Among 12 crystals of space group Cm, which one has a Young's modulus of 204 GPa, to within 7 GPa? Candidates are calculated one after the other with PBEsol in the unnamed plane-wave code. The table below lists the previously calculated volume per atom for each of the candidates.

| candidate | volume per atom (Å³) |
|---|---|
| Al4SbAs2P | 23.7 |
| GaIn2AsP2 | 24.4 |
| Al3GaIn2P6 | 21.9 |
| Ga6PN5 | 13.0 |
| Al5GaAs3P3 | 21.6 |
| Al3In3SbAs4P | 25.8 |
| In4Te5O | 33.8 |
| Cu2HgSnTeSeS2 | 23.6 |
| Zr4SiGe7 | 17.6 |
| Zr4Si7Ge | 16.5 |
| ZnInCuSe3 | 23.5 |
| B4SbAsP2 | 13.5 |

Among crystals of space group Cm, a larger volume per atom has mostly been found together with a lower Young's modulus in earlier results, and the search is directed accordingly.

The first calculation is carried out for Al3GaIn2P6 and yields a Young's modulus of 106 GPa. This is too low, so a crystal with a smaller volume per atom is chosen next: B4SbAsP2, with a volume per atom of 13.5 Å³. It gives 291 GPa. Fitting a straight line to the last two points gives a volume per atom of roughly 17.5 Å³ for the target. Among the candidates left, Zr4SiGe7, with 17.6 Å³, is closest. Its result is 202 GPa. With this result the search is complete after three runs. The crystal matches 204 GPa within the tolerance.